The task is to find which of 11 films that contain lead has an electron affinity of 4.08 eV, within 0.04 eV. The electron affinity is calculated for one candidate at a time with PBEsol in GPAW.

The table below collects the band gap of all candidates, as obtained in earlier calculations.

<table>
<tr><th>candidate</th><th>crystal structure</th><th>film</th><th>band gap (eV)</th></tr>
<tr><td>CdPbTeSe(11-20)</td><td>R3m</td><td>4.3 Å</td><td>1.457</td></tr>
<tr><td>PbCl2(110)</td><td>fluorite</td><td>9.8 Å</td><td>3.366</td></tr>
<tr><td>Pb2P2S7(001)</td><td>C2</td><td>7.3 Å</td><td>2.008</td></tr>
<tr><td>PbF2(001)</td><td>Pnma</td><td>7.6 Å</td><td>4.338</td></tr>
<tr><td>Sn2PbSe3(11-20)</td><td>P-3m1</td><td>4.2 Å</td><td>1.197</td></tr>
<tr><td>Pb3TeSe2(110)</td><td>P2/m</td><td>7.6 Å</td><td>0.680</td></tr>
<tr><td>MgPbO2(100)</td><td>P4/nmm</td><td>8.0 Å</td><td>1.778</td></tr>
<tr><td>CdSnPbTe3(11-20)</td><td>P3m1</td><td>8.8 Å</td><td>0.434</td></tr>
<tr><td>Pb3Te2Se(110)</td><td>I4/mmm</td><td>6.3 Å</td><td>0.907</td></tr>
<tr><td>Pb2O3(010)</td><td>Cmcm</td><td>22.2 Å</td><td>1.075</td></tr>
<tr><td>SiPbC2(11-20)</td><td>P3m1</td><td>5.1 Å</td><td>0.154</td></tr>
</table>

In films that contain lead, the electron affinity is mostly smaller when the band gap is larger, as earlier results show. The search uses this trend to pick candidates. First calculated is CdSnPbTe3(11-20). Its electron affinity comes out as 4.21 eV. To lower the result, the search moves to a larger band gap, choosing Pb3TeSe2(110) (0.680 eV). Its result is 4.18 eV. Too high. The next candidate, Pb3Te2Se(110), has a larger band gap of 0.907 eV and gives 3.48 eV. Result of the search: no match. Over three runs, the computed values together with the search rule have placed the expected band gap between 0.680 eV and 0.907 eV, and no untried candidate is in that range. The closest value obtained is 4.18 eV for Pb3TeSe2(110).